Using VASP with r2SCAN, we calculate the formation energy of 10 crystals of space group Pmm2 one by one until one comes to -0.940 eV/atom, within 0.040 eV/atom.

Known values of the mean nearest-neighbour distance, from earlier calculations, are as follows:

```
candidate      mean nearest-neighbour distance (Å)
HfNbW2Si4                                   2.5736
Co2Pd2BiSbAs2                               2.5230
Zn4SeS3                                     2.3468
Ca2TiSnO6                                   2.0256
Ta2NbVC4                                    2.1798
Ta3AlCN3                                    2.1172
K2Ga2TeSO2                                  2.2354
TiTaCo5Ru                                   2.5297
SnPbSeS                                     2.8627
Nb3Al2Mo3                                   2.5869
```

For crystals of space group Pmm2, earlier results link a larger mean nearest-neighbour distance to a higher formation energy in most cases. Candidates are picked with this in mind. Starting with SnPbSeS, we obtain -0.550 eV/atom. This is too high, so the next candidate has a smaller mean nearest-neighbour distance: Nb3Al2Mo3, with 2.5869 Å. It gives -0.253 eV/atom. Contrary to the rule of thumb, the result for Nb3Al2Mo3 is further from the target. So the mean nearest-neighbour distance does not fully determine the outcome. The search goes on. Since the value is above the target, we turn to Zn4SeS3, with a smaller mean nearest-neighbour distance of 2.3468 Å. It returns -0.943 eV/atom. The result is close enough to -0.940 eV/atom, and this crystal completes the search.